Looking for a density of states near the Fermi level of 0.75 states/eV per atom within 0.01 states/eV per atom among 9 films with (100) faces, calculating one candidate at a time with PBEsol in the unnamed plane-wave code.

Below is the mean nearest-neighbour distance per candidate, as found in earlier calculations.

| candidate | crystal structure | film | mean nearest-neighbour distance (Å) |
|---|---|---|---|
| Na3Sn(100) | I4/mmm | 9.6 Å | 3.194 |
| NiPtSiGe(100) | Pmn2_1 | 5.3 Å | 2.322 |
| Ti2In5(100) | P4/mbm | 9.9 Å | 2.882 |
| Co3Pd2PtO6(100) | C2/m | 9.8 Å | 1.897 |
| Th2Co3RuAs4(100) | – | 8 Å, Ru at the surface | 2.433 |
| NiGe(100) | Pnma | 8.0 Å | 2.346 |
| NbW8(100) | I4/mmm | 14.3 Å | 2.676 |
| NbSiAs(100) | P4/nmm | 7.0 Å | 2.557 |
| LuC2(100) | I4/mmm | 5.3 Å | 1.658 |

Earlier results for films with (100) faces show that those with a larger mean nearest-neighbour distance mostly have a higher density of states near the Fermi level, which helps pick the next candidate.

Starting with NiGe(100): 0.58 states/eV per atom.

That falls short. Trying a larger mean nearest-neighbour distance with NbW8(100) (2.676 Å) gives 0.75 states/eV per atom.

That settles it: this is the crystal we were looking for.